Target longitudinal speed of sound for TaC (rock salt), varying the pressure

Goal: find the pressure at which the longitudinal speed of sound of TaC (rock salt) reaches 6.743 km/s, within 0.009 km/s. Calculations with PBEsol in Quantum ESPRESSO answer this. Possible settings: 0, 2.5, 5 and 7.5 GPa only.

A first calculation at 0 GPa yields 6.685 km/s. First run at an end of the range: too low. Remaining settings all lie on one side, and 5 GPa is next, with 6.801 km/s. A linear estimate from the last two runs points to about 2.5 GPa. The closest available setting, 2.5 GPa, gives 6.744 km/s. Close enough to 6.743 km/s, and the search stops here.